Search among crystals of space group P-3m1 for a target volume per atom

The aim was to find, among 11 crystals of space group P-3m1, one whose volume per atom is 21.3 Å³ to within 0.7 Å³. I used LDA in SIESTA and calculated one candidate at a time.

I already had the mean atomic mass for each candidate, as given below.

| candidate | mean atomic mass (u) |
|---|---|
| Ga2Ge2O5 | 40.5 |
| Al2Ge2O5 | 31.0 |
| TaSn2Te6 | 131.6 |
| In2Ge2O5 | 50.5 |
| Y2Ge2Te5 | 106.8 |
| Al2SeS2 | 39.4 |
| Al2Se3 | 58.2 |
| Sc2Ge2Te5 | 97.0 |
| InCuI4 | 114.3 |
| VSn3Se8 | 86.6 |
| Al2GaInS6 | 43.1 |

Among crystals of space group P-3m1, earlier results show that those with a higher mean atomic mass mostly have a larger volume per atom. I used this to guide the choice.

A first run for Sc2Ge2Te5 gives 27.1 Å³. Since the result is too high, the next candidate has a lower mean atomic mass. I chose Al2Se3 (58.2 u), which gives 21.1 Å³. This crystal is the one I was looking for.